This section asks which of 12 crystals that contain titanium reaches a transverse speed of sound of 2.79 km/s, to within 0.10 km/s. Candidates are calculated one by one with PET-MAD-S 1.6 in UPET. Earlier calculations provide the volume per atom of the candidates. The following table summarises them.

| candidate | volume per atom (Å³) |
|---|---|
| TiZnCu2Se2S2 (Fmm2) | 20.296 |
| Ti5SiN8 (R-3m) | 10.456 |
| Ti4InSnC2 (P-6m2) | 14.986 |
| TiWMoSnS8 (P-1) | 20.505 |
| TiSiC2 (R3m) | 11.674 |
| TiTaAlRu (P4mm) | 15.652 |
| TiTa2W2C5 (I4/mmm) | 10.601 |
| TiNbSi4 (Pmma) | 14.431 |
| Ti3TaC4 (Pm-3m) | 10.473 |
| Ti2AlRu (P3m1) | 15.910 |
| ZrTi3Si4 (P2_1/m) | 15.583 |
| Ti8CN3 (P2/m) | 12.493 |

Among crystals that contain titanium, a larger volume per atom mostly goes with a lower transverse speed of sound, as earlier results show. The search uses this to choose the next candidate. Beginning with Ti4InSnC2, the calculated transverse speed of sound is 3.79 km/s. Since the result lies above the target, a crystal with a larger volume per atom is taken next: Ti2AlRu, at 15.910 Å³, which gives 2.99 km/s. Since the result is too high, TiZnCu2Se2S2 is chosen next for its larger volume per atom of 20.296 Å³. It yields 2.05 km/s. The three runs did not yield a crystal that meets the target of 2.79 km/s. On the basis of the results and the search rule, such a crystal would have a volume per atom between 15.910 Å³ and 20.296 Å³. There is no remaining candidate in that range. The closest value obtained was 2.99 km/s, for Ti2AlRu.